Finding the share of K replaced by Rb that gives KCl (rock salt) a wanted transverse speed of sound

We look for the share of K replaced by Rb that brings the transverse speed of sound of KCl (rock salt) to 2.228 km/s, allowing a deviation of 0.030 km/s. The runs are PBEsol calculations carried out in VASP. Calculations are available only at 0, 25, 50, 75 and 100 %, so the answer has to be chosen from among these settings.

Starting at 100 %, the result is 1.713 km/s. We started at one end of the available settings, and the value there is too low. Only the settings on the opposite side can help, so the next run uses 75 % and yields 1.806 km/s.

The direction was right, but the step was too small. Going on to 25 % yields 2.049 km/s. Since the last step helped without reaching the target, we continue in the same direction to 0 %. The result is 2.219 km/s. With this result inside the tolerance, the search is finished.